Sc (hcp): strain along [0001] under uniaxial stress required for a specified Drude plasma energy

The task is to find the strain along [0001] under uniaxial stress at which the Drude plasma energy of Sc (hcp) reaches 3.80 eV, within 0.01 eV. Each run is an r2SCAN calculation in the unnamed code. The workflow accepts -4.5, -3, -1.5 and 0 % as settings and no others.

The first run, at -1.5 %, gives 3.87 eV. With one result too high and no direction known, the next run goes to -3 %. It gives 3.96 eV.

From the last two runs, a linear estimate places the target at about -0.3 %. At 0 %, the nearest setting available, the result is 3.79 eV. The result matches the target 3.80 eV within the tolerance, so no further runs are needed.

The complete sequence of runs, as performed, is given in the table that follows.

| strain (%) | Drude plasma energy (eV) |
|---|---|
| -1.5 | 3.87 |
| -3 | 3.96 |
| 0 | 3.79 |